Matching a target formation energy among crystals of three elements

This search uses r2SCAN in VASP 6.6.1 to calculate the formation energy of 16 crystals of three elements, one at a time, until one comes to -0.57 eV/atom within 0.08 eV/atom. Here is the mean nearest-neighbour distance for each candidate, taken from earlier calculations.

```
candidate         mean nearest-neighbour distance (Å)
Ru2SiGe (P2_1)                                  2.413
ZrHfSi3 (Cc)                                    2.574
InBiTe2 (R-3m)                                  3.209
Cu2SnBi (P-6m2)                                 2.628
TaNbC (P3m1)                                    2.195
Ga2SbAs (P-6m2)                                 2.693
TaCo6W (P4/mmm)                                 2.510
SiSb2O7 (P6_3/m)                                1.811
Mg2P2O7 (C2/m)                                  1.619
WMo3N4 (P-3m1)                                  2.162
Mg4Se3S (P3m1)                                  2.520
Al2Cu9Ru (P-3m1)                                2.477
MnSnO3 (R-3)                                    2.063
ZrMo5N6 (C2/m)                                  2.164
CoPtSi2 (Pmc2_1)                                2.288
SiGe8Sn3 (P31m)                                 2.509
```

For crystals of three elements, earlier data suggest the mean nearest-neighbour distance and the formation energy mostly rise together: a larger mean nearest-neighbour distance usually means a higher formation energy. This steers the search.

The first candidate is Ga2SbAs, with a formation energy of 0.03 eV/atom. Above target. Next is Ru2SiGe, chosen for its smaller mean nearest-neighbour distance (2.413 Å), and it gives -0.45 eV/atom. Using a linear estimate, a mean nearest-neighbour distance of about 2.343 Å should hit the target. The best match left is CoPtSi2, with 2.288 Å, and its result is -0.60 eV/atom. This crystal fits the target, and the search ends here.